**Finding the share of Rb replaced by Ag that gives RbBr (rock salt) a chosen band gap**

For RbBr (rock salt), the aim is a band gap of 4.202 eV, within 0.500 eV. The share of Rb replaced by Ag is varied, and each setting is calculated with HSE06@PBE in GPAW. All calculations start from structures that had been relaxed with PBEsol. The accessible settings are limited to 0, 25, 50, 75 and 100 %.

The search begins at 0 %, which yields 5.474 eV. The opening run, at an outermost setting, returned a value above the target. All remaining candidates lie on one side of it. The search continues with 50 %, which gives 2.365 eV. Drawing a straight line through the two latest points places the target near 20 %. The run is made at 25 %, the nearest available setting, and gives 2.756 eV. The settings 0 % and 25 % are neighbours, and their results enclose the target of 4.202 eV. Both fall outside the tolerance. Of the two, 0 % is closer, with 5.474 eV. The target would be reached at about 12 % on a straight line between them.